This search goes through 16 crystals that contain cadmium, calculating the minimum direct gap of each in turn with HSE06+D3(BJ) in VASP, until one reaches 1.783 eV within 0.100 eV. All crystal structures had been relaxed with PBEsol before these calculations. Already known for every candidate is its mean atomic mass, given here.

```
candidate    structure  mean atomic mass (u)
CdS           wurtzite                    72
Cd4Te3Se          P3m1                   114
CdPbTeSe          P3m1                   132
Na2SrCdSb2      Pmc2_1                    82
Cd2HgSeS2         P3m1                    95
Cd4HgTe3Se2       Imm2                   119
CdAs2O6          P-31m                    40
CdO           wurtzite                    64
SrLi2CdSb2      Pmc2_1                    76
CdSe          wurtzite                    96
CdZnS2            P3m1                    60
MgCdHF3           Cmcm                    32
Cd2SeS            P3m1                    84
CdCu2SiTe4       I-42m                    97
HgCdSe2           P3m1                   118
CdHgSeS           P3m1                   106
```

For crystals that contain cadmium, a higher mean atomic mass has mostly gone with a smaller minimum direct gap in earlier results. The choice is guided by that.

1. With CdAs2O6 as the starting point, the result is 4.383 eV.
2. Above target, so the search moves to a higher mean atomic mass: Cd2SeS at 84 u gives 1.736 eV.

With a result matching 1.783 eV, this crystal is the one looked for. It took two runs.